Task: find the biaxial strain in the (111) plane at which the basal-plane Drude plasma energy of W (bcc) reaches 8.07 eV, within 0.03 eV. Calculations use PBEsol in the unnamed plane-wave code. The calculations cover -2, -1, +1 and +2 %. No other settings are available.

We begin at +1 % and get 7.61 eV. The result falls short. A second setting is needed to see the slope. At -2 % we get 8.09 eV. This falls within the tolerance, and the search is done. Interpolated estimate for exactly 8.07 eV: about -1.88 %.